Locating a chosen electron affinity within sheets that contain sulfur

I looked for a crystal among 11 sheets that contain sulfur with an electron affinity of 5.210 eV, within 0.070 eV, calculating the electron affinity for one candidate at a time with HSEsol in VASP 6.6.1. The crystal structures had been relaxed with PBE+D3(BJ) before these calculations.

Earlier calculations provide the band gap for each candidate, as listed in the following table.

| candidate | form | band gap (eV) |
|---|---|---|
| ZrHfS4 | single layer | 1.829 |
| WMoS4 | 2 layers | 1.843 |
| ZrSnS4 | single layer | 1.012 |
| ScInS3 | single layer | 1.460 |
| TaReS4 | single layer | 1.898 |
| TiS3 | single layer | 1.102 |
| Bi2S2O | single layer | 1.231 |
| Sb2S3 | 2 layers | 0.803 |
| Al2SeS | parallel, Se over Al | 2.393 |
| GaInS2 | 2 layers | 2.413 |
| ZrS2 | parallel, S over S | 1.728 |

Earlier results for sheets that contain sulfur show that those with a larger band gap mostly have a smaller electron affinity. I used this to guide the choice of the next candidate.

The electron affinity of Al2SeS, the first candidate, is 3.992 eV. To raise the result, I turned to ScInS3, which has a smaller band gap of 1.460 eV. Its result is 5.656 eV. From a linear estimate based on the last two results, the target corresponds to a band gap near 1.710 eV. The closest remaining candidate is ZrS2, with 1.728 eV. Its result is 5.232 eV. With this result, the crystal meets the target value 5.210 eV, and no further candidates were needed.